The question was which of these 14 crystals of space group Cm reaches a band gap of 1.43 eV, give or take 0.10 eV. I worked through them one by one with HSE06 in VASP. The structures themselves come from an earlier relaxation with r2SCAN.

The mean atomic mass is already known for every candidate, and I list it below.

| candidate | mean atomic mass (u) |
|---|---|
| Y3Sc3AlN7 | 37.62 |
| Si2Ge3SnC6 | 38.74 |
| Cd6TeSeS4 | 84.11 |
| B2AsP | 31.88 |
| GeBi2Te2S2 | 115.70 |
| GaInAsN | 68.37 |
| Zr2TiGeO8 | 35.91 |
| GaIn4As5 | 90.36 |
| GaAgHg2Se3S | 105.97 |
| Sc3AlB2N6 | 22.29 |
| Ga3InSbAs3 | 83.81 |
| Al5Sb2P3 | 47.14 |
| Al5Ga3As8 | 58.97 |
| Ca2Fe2BrClO4 | 37.12 |

Earlier results for crystals of space group Cm show that those with a higher mean atomic mass mostly have a smaller band gap, so I used that to guide my choice.

I began with Zr2TiGeO8 and found a band gap of 4.78 eV. Too high. Next I took GaAgHg2Se3S, whose mean atomic mass is higher (105.97 u), and got 0.75 eV. The last two points, on a straight line, suggest a mean atomic mass of about 94.15 u. Among those left, GaIn4As5 is nearest with 90.36 u. It came out at 0.34 eV. The result for GaIn4As5 moved away from the target, against the rule of thumb, so the mean atomic mass clearly isn't all that counts. I carried on with the search. As the last result was too low, the search moved to a lower mean atomic mass and took GaInAsN (68.37 u), giving 0.00 eV. GaInAsN moved the result away from the target despite its mean atomic mass, which shows that mean atomic mass isn't the whole story. The search went on from there. As the last result was too low, the search moved to a lower mean atomic mass and took Ca2Fe2BrClO4 (37.12 u), giving 2.82 eV. A straight line through the last two results puts the target at a mean atomic mass of about 52.52 u. Of the crystals left, Al5Sb2P3 comes nearest (47.14 u), and it gave 1.38 eV. So this is the crystal I was looking for, and I stopped after six runs.